We sought the biaxial strain in the (001) plane at which the minimum direct gap of ZrHfO4 (I4_1/a) reaches 4.05 eV, within 0.01 eV. The minimum direct gap was calculated with PBEsol in SIESTA. Only -1, -0.5, 0, +0.5 and +1 % are available as settings for the runs.

The run at 0 % gives 4.18 eV. Too high. The next run, at +0.5 %, shows which way to go: it gives 4.16 eV. The step was in the right direction but too short. A run at +1 % gives 4.06 eV. This is within the tolerance, and the search ends.